# The biaxial strain in the (11-20) plane required for a set mean nearest-neighbour distance in TaB2 (P6/mmm)

The task is to determine the biaxial strain in the (11-20) plane that brings the mean nearest-neighbour distance of TaB2 (P6/mmm) to 1.958 Å, allowing a deviation of 0.003 Å. Each run is an r2SCAN calculation in the unnamed plane-wave code. Consider only -3, -2, -1 and 0 %, since runs at any other setting are not possible here.

We begin at 0 % and obtain 2.001 Å. The value so far is too high. Since stretching a crystal usually moves its atoms apart, the next setting is -1 %. It gives 1.979 Å. Drawing a straight line through the last two results puts the target near -2.0 %. The closest setting available is -2 %. It gives 1.958 Å. The result is within the tolerance of the target value, so no further run is needed. The search took three runs.